Target: a lattice parameter a of 8.62 Å for W3Si4Ge2 (Cm), within 0.01 Å, to be reached by adjusting the pressure. Runs use PBE in Quantum ESPRESSO 7.5. We can run at 0, 2, 4 and 8 GPa, nothing in between.

The first run, at 0 GPa, gives 8.64 Å.

Current result too high, and pressure usually shortens the lattice parameters, so the search moves to 2 GPa. Result: 8.62 Å.

This is within the tolerance, so the search ends.